Target: a change in volume per atom of -1.582 % for Al3NiW (I4mm), within 0.200 %. Setting varied: pressure. Method: PBE in VASP. For this question, the choice is limited to 2.5, 5, 7.5 and 10 GPa, since those are the only settings at which runs are possible.

We start at 7.5 GPa. This gives -4.546 %. Since the value is too low and one run says nothing about direction, we add a run at 5 GPa, which yields -3.157 %. A linear estimate from the last two runs puts the target near 2.2 GPa. We run at 2.5 GPa, the closest available setting, and get -1.647 %. That meets the target within the tolerance, which ends the search after three runs.